**Matching a target effective electron mass within crystals of three elements**

We search among 10 crystals of three elements for a crystal with an effective electron mass of 0.333 mₑ, within 0.020 mₑ. We calculate the effective electron mass for one candidate at a time with r2SCAN in GPAW 26.7.0. The geometries stem from an earlier relaxation at the PBE level.

For each candidate, the band gap is known from earlier calculations, as the following table shows.

| candidate | structure | band gap (eV) |
|---|---|---|
| LaIn2N3 | P-3m1 | 0.6 |
| HgSO4 | F-43m | 2.2 |
| MgZnF4 | Cmmm | 5.6 |
| InAu7O4 | C2/m | 0.7 |
| Mg4ZnSe5 | I4/m | 1.5 |
| ZrGeO4 | P-4m2 | 1.3 |
| Al3As2P | P3m1 | 1.8 |
| CdSnF6 | R-3 | 4.6 |
| YGaO3 | R-3c | 4.3 |
| AlBi3O6 | R3 | 2.7 |

The choice follows a trend from earlier results: among crystals of three elements, a larger band gap mostly comes with a larger effective electron mass.

1. We start with LaIn2N3 and obtain an effective electron mass of 0.148 mₑ.
2. To bring the value up, we move to Mg4ZnSe5, which has a larger band gap (1.5 eV). Its result is 0.343 mₑ.

The crystal thus meets the target of 0.333 mₑ, and no further candidate is needed.